At which pressure does Al3Pt2 (P-3m1) have a change in volume per atom of −6.1 %? A deviation of up to 0.3 % is accepted. The search uses r2SCAN calculations run in GPAW 26.7.0. Runs are possible only at the following settings: 4, 8, 12 and 16 GPa.

A first run at 16 GPa gives −7.7 %.

Step one took the extreme setting. The value came out too low. This leaves settings on a single side. 8 GPa is chosen next. The result is −4.3 %.

A straight line through the last two runs reaches the target at about 12.2 GPa. The nearest available setting is 12 GPa. It gives −6.1 %.

This matches the target of −6.1 % closely enough. The search ends.